For NbAs (I4_1md), I'm looking for the biaxial strain in the (001) plane that gives a volume per atom of 17.6 Å³ ± 0.1 Å³, using PBEsol in GPAW. The runs are limited to the following settings: -2.4, -1.2, 0, +1.2 and +2.4 %.

At 0 % the result is 17.1 Å³. The value so far is too low. Since stretching a crystal usually gives it more volume, the next run goes to +1.2 %, which gives 17.3 Å³.

A straight line through the last two runs reaches the target at about +3.0 %. The nearest available setting is +2.4 %, which gives 17.6 Å³. Close enough to the target of 17.6 Å³. Done after three runs.

A summary of each run follows, listed in the order it was done.

| strain (%) | volume per atom (Å³) |
|---|---|
| 0 | 17.1 |
| 1.2 | 17.3 |
| 2.4 | 17.6 |